For GaIn3Se4 (P3m1), the aim is a volume per atom of 27.918 Å³, within 0.005 Å³. The question is what share of Ga replaced by Al gets there, and PBE+D3(BJ) calculations in GPAW 26.7.0 answer it. The search is confined to 0, 33.3, 66.7 and 100 %, as these are the only settings at which runs can be made.

Starting at 0 %, the calculation gives 28.016 Å³.

With the first run at a limit of the range and its value too high, the remaining candidates all lie on one side. Trying 66.7 % next gives 27.969 Å³.

The last step went the right way but not far enough, so the next run goes further, to 100 %. It gives 27.919 Å³.

Close enough: the search is complete.